Which of 12 crystals of space group R3m reaches a band gap of 3.468 eV, within 0.100 eV? To answer this, the band gap is computed with HSE06@PBE in GPAW 26.7.0 for one candidate at a time. These calculations start from structures relaxed in a preceding step with r2SCAN. Each candidate's mean atomic mass is already known and serves as a guide. The values are listed below.

```
candidate    mean atomic mass (u)
Rb4CdAsP                    80.03
Cs4CdAsP                   107.14
Cs2SnBr3Cl3                 81.18
Cd5Te4Se                   115.14
CsIO3                       61.56
Tl3BiSe3                   151.29
AlGa4As5                    68.05
K4CdAsP                     53.53
Na4ZnAsP                    37.61
MgZnO2                      30.42
RbGeI3                     107.76
NaNO3                       17.00
```

Among crystals of space group R3m, earlier results show that those with a higher mean atomic mass mostly have a smaller band gap. This guides the choice of the next candidate.

The first calculation, for Cs4CdAsP, yields 1.222 eV. The result falls short of the target, so the search moves to Na4ZnAsP, whose mean atomic mass of 37.61 u is lower. It gives 1.333 eV. This is too low, so the next candidate should have a lower mean atomic mass. The choice is NaNO3, whose mean atomic mass is 17.00 u, and it gives 4.686 eV. Following a straight line through the previous two results, the target should lie at a mean atomic mass near 24.49 u. Of the crystals not yet calculated, MgZnO2 (30.42 u) is closest, giving 3.473 eV. After four runs, MgZnO2 gives 3.473 eV, close enough to 3.468 eV to end the search.